The question is which of 11 crystals that contain silver has a band gap of 1.292 eV, within 0.090 eV. The band gap is calculated with r2SCAN in Quantum ESPRESSO 7.5, one candidate at a time. The underlying structures are those obtained from an earlier relaxation with PBEsol. The mean atomic mass of each candidate is already known and is listed in the following table.

| candidate | structure | mean atomic mass (u) |
|---|---|---|
| Sc3Ag2Ir | P-3m1 | 90.47 |
| Ag5Br2Cl3 | Immm | 80.55 |
| AgNbO3 | R3c | 49.75 |
| AgAu3 | Cu3Au type | 174.69 |
| NbAg4 | I4/m | 104.88 |
| Ag2PdBr4 | P4/mmm | 91.68 |
| LiAg3H4F8 | R-3m | 30.41 |
| CsAgCl2 | P4/nmm | 77.92 |
| LiAgCO3 | P2_1 | 29.14 |
| LaAg3Si2 | P6/mmm | 86.45 |
| AgBr | rock salt | 93.89 |

Earlier results for crystals that contain silver show that those with a higher mean atomic mass mostly have a smaller band gap, and this trend guided the choice. For AgNbO3, the first crystal calculated, the band gap is 2.199 eV. Since the value exceeds the target, the next candidate is Ag5Br2Cl3, whose mean atomic mass is higher at 80.55 u. Its result is 1.264 eV. Its result meets the target of 1.292 eV within the tolerance, which identifies it as the crystal sought.